This example shows how to search 10 crystals that contain tantalum for an effective hole mass of 0.692 mₑ, to within 0.060 mₑ, by calculating the effective hole mass of one candidate at a time with r2SCAN in VASP 6.6.1. Before we begin, it helps to look at the band gap of each candidate, known from earlier calculations.

| candidate | structure | band gap (eV) |
|---|---|---|
| LiTaTeO6 | Imma | 3.0 |
| TaNb5O15 | P1 | 3.1 |
| TaTlPt | half-Heusler | 1.1 |
| TaAlPb2O6 | Pmm2 | 1.9 |
| LiTaSe3 | R3c | 1.0 |
| TaPb2BiO6 | C2/m | 2.0 |
| TaNbIn2O8 | P2 | 3.9 |
| LaTaPb2O6 | C2/m | 2.3 |
| TaNbAl2O8 | Cmmm | 2.0 |
| Ta3VSe10 | Amm2 | 0.4 |

Earlier results for crystals that contain tantalum show that those with a larger band gap mostly have a larger effective hole mass. We use this to guide our choice. Our first calculation is for TaNbAl2O8, and it gives 1.633 mₑ. We are above the target, so we go to Ta3VSe10, whose band gap is smaller at 0.4 eV. This gives 0.712 mₑ. The result is near enough to 0.692 mₑ, and this crystal is the one we wanted.